Goal: the biaxial strain in the (001) plane at which the volume per atom of HfO2 (P4_2/nmc) reaches 11.42 Å³, within 0.03 Å³. Calculations use PBEsol in Quantum ESPRESSO. Calculations can be done for 0, +1, +2 and +3 % and for no other settings.

Starting point: +1 %. Result: 11.07 Å³. The value so far is too low. It is known that stretching a crystal usually gives it more volume. So the next setting is +3 %. It gives 11.44 Å³.

The value is within the tolerance. The target was 11.42 Å³. Runs made: two runs. Interpolation between the runs puts exactly 11.42 Å³ at about +2.89 %.